Out of 9 films that contain iridium, which has a density of states near the Fermi level of 0.36 states/eV per atom, within 0.04 states/eV per atom? I computed candidates one after another with LDA in VASP. The mean nearest-neighbour distance of every candidate is already known from previous calculations:

```
candidate      crystal structure                     film  mean nearest-neighbour distance (Å)
MnIr(110)                 P4/mmm                    3.7 Å                                 2.57
PtIrSi2(100)                   –   7 Å, Ir at the surface                                 2.34
BaIrPbO4(001)                  –  13 Å, Pb at the surface                                 2.16
IrWO4(010)                  Cmmm                   13.3 Å                                 1.95
Ti2IrRu(110)                   –   9 Å, Ir at the surface                                 2.57
CoIr(11-20)                 R-3m                    5.2 Å                                 2.43
AlIr(110)              CsCl type                    8.4 Å                                 2.53
IrRu2Ge(110)                   –   8 Å, Ge at the surface                                 2.65
IrMo(11-20)              WC type                    5.5 Å                                 2.58
```

The choice uses a trend from earlier results for films that contain iridium: where the mean nearest-neighbour distance is larger, the density of states near the Fermi level is mostly higher too. First candidate IrRu2Ge(110), result 1.24 states/eV per atom. Too high. A smaller mean nearest-neighbour distance should help, so PtIrSi2(100) (2.34 Å) comes next and yields 0.47 states/eV per atom. Above the target. A smaller mean nearest-neighbour distance is tried with BaIrPbO4(001) (2.16 Å), which gives 0.54 states/eV per atom. BaIrPbO4(001) breaks the rule of thumb and moves away from the target. The mean nearest-neighbour distance isn't everything. Since the value is too high, the next candidate is IrWO4(010), whose mean nearest-neighbour distance is smaller (1.95 Å). Result: 0.35 states/eV per atom. It matches 0.36 states/eV per atom, which ends the search after four runs.